At which biaxial strain in the (001) plane does the minimum direct gap of ZnGeN2 (Pna2_1) come to 1.686 eV, to within 0.020 eV? We answer this question with PBEsol calculations in GPAW. Runs may be carried out at 0, +1.5, +3 and +4.5 %, and at no other settings.

Starting at 0 %, we obtain 1.783 eV. The first run was made at the extreme setting, and the value obtained is too high. Only settings on one side remain, so +3 % is taken next. It gives 1.511 eV.

A linear estimate from the last two results places the target near +1.1 %. We therefore run at +1.5 %, the nearest setting available, and obtain 1.697 eV. This lies within the tolerance of the target, and the search ends here after three runs.